Using CP2K at the LDA level, I search 15 crystals that contain indium for a volume per atom of 24.9 Å³, with a tolerance of 0.7 Å³, calculating one candidate at a time.

The following table lists the mean atomic mass of all candidates, which is known beforehand.

```
candidate	structure	mean atomic mass (u)
InSbTe2S	R3m	104.77
AlInAsP	Pmn2_1	61.92
GaInAsP	P3m1	72.61
GaIn3Se4	I-42m	91.26
In5Sb2As3	C2	104.24
InGaZnO4	R3m	44.85
In5Ni2Ag2Bi	P3m1	111.62
Al2InSbP2	P3m1	58.75
GaInGe2Te5	R3m	107.53
InSb	Immm	118.29
In3SbAsP	Imm2	95.35
Zn2GaInNi4	Pmmm	68.76
YSc2InN4	I4/mmm	43.71
Ga2In3Sb5	R3m	109.27
GaIn3N4	Pc	58.78
```

Since earlier results for crystals that contain indium mostly pair a higher mean atomic mass with a larger volume per atom, I use the mean atomic mass to pick which candidate to try. I start with Ga2In3Sb5, whose volume per atom comes out as 31.4 Å³. With the result above the target, I move to GaIn3Se4, whose mean atomic mass of 91.26 u is lower. The calculation gives 24.8 Å³. The calculation for GaIn3Se4 gives 24.8 Å³ and thus meets the target. In total, I needed two runs.